My target is a volume per atom of 11.88 Å³ for Ni3Pt (Cu3Au type), with a tolerance of 0.03 Å³. I vary the biaxial strain in the (111) plane and calculate each setting with PBEsol in VASP 6.6.1. Runs are possible only at -1, 0, +1 and +2 %, so the answer has to come from these settings.

My first calculation was at 0 %. The result is 11.66 Å³. The value so far was too low. Since stretching a crystal usually gives it more volume, I moved to +2 %, on the side this points to, and obtained 11.97 Å³.

Fitting a line to the last two runs puts the target at about +1.4 %, so I went to +1 % as the nearest setting. It gives 11.81 Å³. I found no setting that works. The target of 11.88 Å³ falls between the results for +1 % and +2 %, and there is no available setting between these two. Both results miss the tolerance. The closest is +1 %, at 11.81 Å³. Interpolating linearly, I estimate that the target would be reached at about +1.4 %.